Finding the pressure at which Cs2LiLaCl6 (Fm-3m) reaches a set band gap

Problem: at which pressure does the band gap of Cs2LiLaCl6 (Fm-3m) reach 4.746 eV, within 0.010 eV? Calculations with PBEsol in ABINIT answer this. All structures come from an earlier relaxation with PBE, a different method. The setting must be one of 0, 1, 2, 3 and 4 GPa, as no other runs are possible.

The first run, at 0 GPa, gives 4.589 eV. Result of the first run: too low, at an extreme setting. That leaves the settings on one side only. Next: 1 GPa, which gives 4.672 eV. Drawing a straight line through the last two results puts the target at about 1.9 GPa, so 2 GPa is run next and gives 4.746 eV. The search therefore ends here, after three runs, with a result close enough to 4.746 eV.